Here we search 11 crystals of three elements for one whose maximum zone-centre phonon frequency without LO shift comes to 239.8 cm⁻¹ within 20.0 cm⁻¹. Calculations with PBEsol in Quantum ESPRESSO are run for one candidate at a time. Earlier calculations already give the mean nearest-neighbour distance of each candidate, as listed in the following table.

| candidate | structure | mean nearest-neighbour distance (Å) |
|---|---|---|
| ZnGeN2 | R-3m | 2.08 |
| CaPbF4 | R-3m | 2.38 |
| ZrHf3O8 | P-42m | 2.07 |
| TaNbMo2 | Heusler | 2.76 |
| NaCO2 | P2_1/c | 1.53 |
| Al4AsP3 | P-43m | 2.38 |
| NaAg2Sb | Heusler | 2.96 |
| VCu3Se4 | P-43m | 2.36 |
| Mg2SnF6 | P-62m | 2.06 |
| Al2CuAg | P-6m2 | 2.62 |
| ZnCdO2 | P-4m2 | 2.03 |

Earlier results for crystals of three elements show that those with a larger mean nearest-neighbour distance mostly have a lower maximum zone-centre phonon frequency without LO shift. We used this to guide our choice of candidates.

1. The calculation for NaCO2, the first candidate, gives 1650.0 cm⁻¹.
2. Since we are above the target, we look for a larger mean nearest-neighbour distance. For NaAg2Sb it is 2.96 Å, and the result is 195.4 cm⁻¹.
3. From a linear estimate based on the last two results, a mean nearest-neighbour distance of about 2.92 Å should reach the target. The best match left is TaNbMo2, at 2.76 Å, which gives 249.8 cm⁻¹.

That matches the target of 239.8 cm⁻¹, and so this crystal is the one sought. The search took three runs in total.